The aim of this series is to determine at which share of Al replaced by Zn the density of states near the Fermi level of TiNbAl6 (C2/m) reaches 0.43 states/eV per atom, within 0.01 states/eV per atom. Calculations with PBEsol in SIESTA are used to answer this. The runs are restricted to 0, 5.56, 8.33 and 16.67 %, and no other settings are available.

The initial run was made at 0 % and produced 0.32 states/eV per atom. The starting setting was the most extreme one available. Its value fell short of the target. Settings on the far side do not exist, so the search moved the other way. With 5.56 %, the value is 0.36 states/eV per atom. A straight line through the last two runs reaches the target at about 15.3 %. The nearest available setting is 16.67 %, which gave 0.43 states/eV per atom. The search is therefore complete, having required three runs in total.